Finding the biaxial strain in the (100) plane that gives KNbO3 (Amm2) a set density

Find, with PBEsol in Quantum ESPRESSO 7.5, the biaxial strain in the (100) plane that gives KNbO3 (Amm2) a density of 4.698 g/cm³ within 0.010 g/cm³. Runs can be made at -2.25, -1.5, -0.75 and 0 % only.

A first run at 0 % yields 4.665 g/cm³. Stretching a crystal usually lowers its density. With the value too low, the search moves to -1.5 %, which gives 4.773 g/cm³. A linear estimate puts the target at about -0.46 %, so -0.75 % is next and gives 4.718 g/cm³. Between neighbouring settings -0.75 % and 0 % the result passes 4.698 g/cm³ without coming within the tolerance. Best: -0.75 %, 4.718 g/cm³. Interpolated estimate: about -0.47 %.